Finding the biaxial strain in the (001) plane that gives Si5SnC2 (Cm) a chosen in-plane stress

For Si5SnC2 (Cm), the in-plane stress should reach 3.8 GPa, give or take 0.7 GPa. The setting varied is the biaxial strain in the (001) plane, and each run uses r2SCAN in VASP. Runs are available only at the following settings: -3, -1.5, +1.5 and +3 %.

The first calculation is done at +3 % and comes out at 6.9 GPa. Going to +1.5 % is the natural next step, because the value is too high and more stretching needs more tensile stress. The run at +1.5 % gives 3.6 GPa. The result lies within the tolerance, and the search is finished. An interpolation between the runs puts the point of exactly 3.8 GPa at about +1.59 %.